The task is to find, among 9 films that contain copper, one with an electron affinity of 4.08 eV to within 0.04 eV. Candidates are calculated one by one with LDA in CP2K. The calculations start from structures relaxed beforehand with PBEsol.

Earlier calculations give the band gap of every candidate, as set out in the following table.

| candidate | crystal structure | film | band gap (eV) |
|---|---|---|---|
| InCuSe2(110) | I-42d | 10.2 Å | 0.50 |
| GaInCu2O4(11-20) | P-3m1 | 6.3 Å | 0.46 |
| ScIn2Cu3O6(010) | C2/m | 14.8 Å | 0.62 |
| Cu2BrCl(010) | Pmc2_1 | 6.6 Å | 1.36 |
| CuH(11-20) | wurtzite | 7.1 Å | 0.73 |
| GaCuSeS(010) | Cc | 3.8 Å | 1.95 |
| La2YCu3O6(110) | C2/m | 10.8 Å | 2.31 |
| AlInCu2O4(10-10) | P-3m1 | 13.3 Å | 0.33 |
| InCu3O2(100) | P2 | 4.5 Å | 0.18 |

Earlier results for films that contain copper show that those with a larger band gap mostly have a smaller electron affinity. This guides the choice of candidate. InCu3O2(100) is taken first. Its electron affinity is 5.09 eV. The value lies above the target, so CuH(11-20), whose band gap of 0.73 eV is larger, is calculated next, giving 4.13 eV. With the result above the target, Cu2BrCl(010) follows, having a band gap of 1.36 eV, which is larger. Its result is 3.91 eV. The band gap of the wanted crystal should lie between 0.73 eV and 1.36 eV, on the evidence of the results so far and the rule behind the search. No untried candidate is to be found there, so the search stopped after three runs. The nearest result was 4.13 eV, for CuH(11-20).